Which of 15 films with (010) faces reaches an ionisation energy of 5.00 eV? A deviation of up to 0.05 eV is accepted. The candidates are calculated one after the other, using PBE+D3(BJ) in CP2K. The calculations used structures relaxed earlier with PBE. The band gap of each candidate is known from earlier calculations. The values are listed below.

| candidate | crystal structure | film | band gap (eV) |
|---|---|---|---|
| AlGa2InP4(010) | Cm | 4.0 Å | 2.03 |
| Mg3ZnO4(010) | C2/m | 6.0 Å | 1.37 |
| Ga2In3As5(010) | Cm | 4.2 Å | 1.53 |
| Mg2ZnO3(010) | C2/m | 13.6 Å | 1.53 |
| Al3SbAsP(010) | Imm2 | 4.1 Å | 1.40 |
| Ga4InSb2As3(010) | Imm2 | 8.5 Å | 0.36 |
| CdHg4TeSe4(010) | Imm2 | 4.5 Å | 1.08 |
| La4S5O(010) | Cm | 4.3 Å | 2.35 |
| MgSiN2(010) | Pna2_1 | 9.7 Å | 2.93 |
| SiO2(010) | Cc | 4.4 Å | 5.28 |
| GaIn2AsP2(010) | Imm2 | 6.2 Å | 0.38 |
| Ga2InSb3(010) | Imm2 | 13.5 Å | 0.48 |
| Al2Ga2InAs5(010) | Cm | 8.2 Å | 1.16 |
| Ga3AlAs4(010) | Cm | 4.1 Å | 1.87 |
| Mg3Zn2O5(010) | Immm | 4.3 Å | 2.27 |

Guide for the search: earlier results for films with (010) faces. In these, the ionisation energy is mostly higher where the band gap is larger.

1. The first candidate is Mg3Zn2O5(010). Its ionisation energy comes out as 5.22 eV.
2. Too high. The next pick is AlGa2InP4(010), whose band gap is smaller, at 2.03 eV. It gives 5.71 eV.
3. Against expectation, AlGa2InP4(010) moved the result away from the target. The band gap does not explain everything. Since the value is too high, CdHg4TeSe4(010) follows. Its band gap of 1.08 eV is smaller. The calculation gives 5.31 eV.
4. The last result is too high. A crystal with a smaller band gap is next. This is GaIn2AsP2(010), with a band gap of 0.38 eV. It gives 5.01 eV.

The tolerance is met. This crystal is the result of the search.